The exercise asked which of 11 point defects in crystals that contain caesium had a defect formation energy of 4.434 eV, within 0.200 eV. The defect formation energy was calculated with PET-OMat-S+D3(BJ) in UPET, one candidate at a time.

Earlier calculations had given the maximum shift of a host atom for every candidate. These values are collected in the following table.

| candidate | crystal structure | defect | max. shift of a host atom (Å) |
|---|---|---|---|
| Cs4CdHgTe2 | R-3m | Te vacancy, −2% biaxial strain in the (0001) plane, cell of 31 atoms | 0.3 |
| Cs2PdI6 | Fm-3m | Cs vacancy, cell of 35 atoms | 0.0 |
| CsAuCl3 | I4/mmm | Cu interstitial, cell of 31 atoms | 1.6 |
| CsSrCl3 | Cmcm | Cl vacancy (5-fold site), cell of 29 atoms | 0.1 |
| Cs3RbI2Br2 | R-3m | Br vacancy, cell of 31 atoms | 0.1 |
| Cs3Rb3IBr2Cl3 | Cmm2 | Cs vacancy (next to 2 Br, 4 Cl, 4 Cs, 2 I and 2 Rb), cell of 35 atoms | 0.4 |
| Cs2ScAgCl6 | Fm-3m | Ag-on-Cs antisite, cell of 30 atoms | 0.8 |
| Cs2NaYF6 | Fm-3m | Na interstitial, cell of 31 atoms | 0.6 |
| CsGaS2 | C2/c | Cs vacancy, cell of 31 atoms | 0.3 |
| CsCaH3 | cubic perovskite | Li interstitial, cell of 41 atoms | 0.4 |
| CsCdF3 | cubic perovskite | Cd vacancy, cell of 39 atoms | 0.2 |

For point defects in crystals that contain caesium, earlier results indicated that a larger maximum shift of a host atom mostly went with a lower defect formation energy. We used this to choose among the candidates.

Starting with the Na interstitial in Cs2NaYF6, we found a defect formation energy of 1.083 eV. The last value fell short of the target, so the Cs vacancy in Cs2PdI6, with its smaller maximum shift of a host atom of 0.0 Å, was calculated next, giving 4.303 eV. The result was within the tolerance of the target, which identified this crystal as the one sought.